Among 9 crystals that contain platinum, one with an effective hole mass of 1.62 mₑ within 0.01 mₑ is sought. r2SCAN calculations in VASP 6.6.1, one candidate at a time. Crystal structures relaxed with PBE+D3(BJ) before these calculations.

Earlier calculations give the band gap of each candidate:

| candidate | band gap (eV) |
|---|---|
| HfPtS4 (P2/m) | 0.867 |
| PtSn2S6 (P-3m1) | 0.860 |
| PtSnSe2S2 (P2/m) | 0.438 |
| TiPtS4 (P2/m) | 0.445 |
| HfPtSe2S2 (P2/m) | 0.644 |
| ZrPtS4 (P2/m) | 0.772 |
| ZrPtSe2S2 (P2/m) | 0.538 |
| ZrPtSe2S2 (Pm) | 0.491 |
| HfPtSe3S (Cm) | 0.483 |

Earlier results for crystals that contain platinum show that a larger band gap mostly goes with a larger effective hole mass. This guides the choice of candidates.

For PtSnSe2S2, the first candidate, effective hole mass is 0.33 mₑ.

Since the result falls short, the next pick has a larger band gap: PtSn2S6 at 0.860 eV, yielding 1.62 mₑ.

Match found after two runs: this crystal meets 1.62 mₑ within tolerance.